Which of 9 crystals that contain copper has a density of states at the Fermi level of 0.23 states/eV per atom, to within 0.01 states/eV per atom? The density of states at the Fermi level is calculated for one candidate after another with PBEsol in GPAW. Relaxation of the structures had been done with PBE before this step. For all candidates the mean atomic mass is known in advance, as the table shows.

```
candidate           mean atomic mass (u)
NiCu5Sn2 (Pmm2)                       77
GaNi2Cu2Ag3 (Pmmm)                    80
CoCu5Sn2 (Pmm2)                       77
GaCu7 (P2/m)                          64
GaCu2Ag3Pd2 (Pmmm)                    92
Cu3Au3Sn2 (Pm)                       127
Cu5AgSn2 (Pmm2)                       83
AlCu7 (P2/m)                          59
ZnCuSn2O6 (R3)                        46
```

For crystals that contain copper, earlier results indicate that density of states at the Fermi level mostly falls where mean atomic mass is higher. The search uses this to pick candidates. Starting with ZnCuSn2O6, the calculation gives 0.47 states/eV per atom. Too high. Next is GaCu2Ag3Pd2, whose mean atomic mass of 92 u is higher, with a result of 0.22 states/eV per atom. The search is complete after two runs, since this crystal meets the target.